Identifying a crystal with a given maximum zone-centre phonon frequency without LO shift among crystals of the CsCl type that contain silver

Which of 9 crystals of the CsCl type that contain silver has a maximum zone-centre phonon frequency without LO shift of 198.21 cm⁻¹ (tolerance 5.00 cm⁻¹)? Candidates are evaluated sequentially with PBE in GPAW.

The candidates and their known mean atomic mass:

```
candidate  mean atomic mass (u)
ScAg                         76
AgPb                        158
MgAg                         66
AgW                         146
ZnAg                         87
InAg                        111
LiAg                         57
AgSn                        113
LaAg                        123
```

Candidates are ordered using a trend found earlier for crystals of the CsCl type that contain silver, in which a higher mean atomic mass mostly goes with a lower maximum zone-centre phonon frequency without LO shift.

Initial candidate: ScAg, with 158.19 cm⁻¹. The value falls short of the target. LiAg, whose mean atomic mass is lower at 57 u, is calculated next. It gives 312.12 cm⁻¹. A straight line through the last two results places the target at a mean atomic mass of about 71 u. The closest remaining candidate is MgAg (66 u), which gives 195.36 cm⁻¹. The crystal therefore matches the target of 198.21 cm⁻¹ within tolerance, after three runs.